Determination of the pressure at which Ru (hcp) attains a specified change in volume per atom

The aim is to find the pressure at which Ru (hcp) has a change in volume per atom of -1.572 %, to within 0.050 %. Calculations were performed with EAM using LAMMPS. The search is restricted to the computed settings, namely 4, 8, 12 and 16 GPa.

At 8 GPa, the initial calculation yields -1.258 %. The value is too high, and a single point does not indicate the direction of change. A second run at 4 GPa gives -0.802 %. From the last two points, a linear estimate puts the target at roughly 10.8 GPa. The nearest setting is 12 GPa, where the result is -1.606 %. The target is reached at 12 GPa, where the result is -1.606 %, after three runs.